Finding the biaxial strain in the (001) plane that gives AlInAs2 (P-4m2) a wanted minimum direct gap

For AlInAs2 (P-4m2), we look for the biaxial strain in the (001) plane that brings the minimum direct gap to 0.44 eV, within 0.01 eV. Each setting is calculated with PBE, using ABINIT 10.8.3. Only the following settings can be run: -1, 0, +1 and +2 %.

At 0 % the result is 0.47 eV. The result lies above the target. To find the direction, a second point is calculated at +1 %. It gives 0.44 eV. The result falls within the tolerance. No further runs are needed.